**Solving for the pressure at which Ni2Cu3Pd4Sn3 (P3m1) reaches a target lattice parameter a**

Task: find the pressure that brings the lattice parameter a of Ni2Cu3Pd4Sn3 (P3m1) to 4.316 Å. The result may deviate by 0.003 Å. We compute with PBEsol in VASP 6.6.1. The available settings are 0, 2, 4 and 6 GPa. No others can be used.

A run at 0 GPa comes first. It returns 4.342 Å. The value so far is too high. We know that pressure usually shortens the lattice parameters. The next setting is therefore 4 GPa. It gives 4.309 Å. Between 0 GPa and 4 GPa, the value passes the target. So we run at 2 GPa. This gives 4.325 Å. The search ends without a match. Neighbouring settings 2 GPa and 4 GPa bracket the target 4.316 Å. Both results lie outside the tolerance. Setting 4 GPa comes closest, with 4.309 Å. Interpolating between the two gives about 3.1 GPa.